Shear modulus across crystals of space group P-6m2: locating a target value

The question is which of 10 crystals of space group P-6m2 has a shear modulus of 18.41 GPa, within 0.90 GPa. The shear modulus is calculated with rev-vdW-DF2 in CP2K, one candidate at a time.

Values of the mean nearest-neighbour distance, known from earlier calculations, are given for each candidate in the table below.

```
candidate  mean nearest-neighbour distance (Å)
GeSiC2                                    1.83
TaCdSe2                                   2.70
AlInTe2                                   2.74
ScNbBr2N2                                 2.22
TaNbS4                                    2.48
SiSnC2                                    1.95
WMoS4                                     2.41
Al2SeS                                    2.40
Ba3Te2Se                                  3.45
HfTaSe4                                   2.65
```

Within crystals of space group P-6m2, those with a larger mean nearest-neighbour distance have mostly shown a lower shear modulus in earlier results, and the selection follows this rule.

First, Al2SeS is calculated, giving a shear modulus of 20.29 GPa. This is too high, so a crystal with a larger mean nearest-neighbour distance is next: TaNbS4, with 2.48 Å. It gives 37.46 GPa. The result for TaNbS4 moved away from the target, against the rule of thumb, so the mean nearest-neighbour distance is not all that matters. The search continues. A value that is too high calls for a larger mean nearest-neighbour distance, so Ba3Te2Se, whose mean nearest-neighbour distance is 3.45 Å, is calculated next, giving 18.02 GPa. The search therefore ends here, with this crystal as the one sought.